# Looking through crystals of three elements for a given volume per atom

I looked for a crystal among 10 crystals of three elements whose volume per atom is 34.854 Å³, allowing 0.700 Å³ either way, using PBE+D3(BJ) in VASP on one candidate at a time.

Below are the candidates with their known mean atomic mass.

```
candidate         mean atomic mass (u)
AlAuO2 (P4/mmm)                   64.0
ZrSnTe4 (P2/m)                   120.1
HfSn3Se8 (P-3m1)                  97.2
Ce2TeO2 (I4/mmm)                  88.0
KNbCl6 (F-43m)                    43.1
Hf3ReS8 (P-6m2)                   81.5
GaInAs2 (P-4m2)                   83.6
CdGeN2 (R3m)                      53.3
ScAuI4 (C2/m)                    124.9
Zn5CdO6 (Amm2)                    44.6
```

Among crystals of three elements, a higher mean atomic mass has mostly gone with a larger volume per atom in earlier results, so I let that guide which candidate to try.

I start with Hf3ReS8, which gives 20.283 Å³.

That is too low, so I take a crystal with a higher mean atomic mass: ScAuI4, with 124.9 u. It gives 34.795 Å³.

I stopped here, since this crystal fits the target of 34.854 Å³.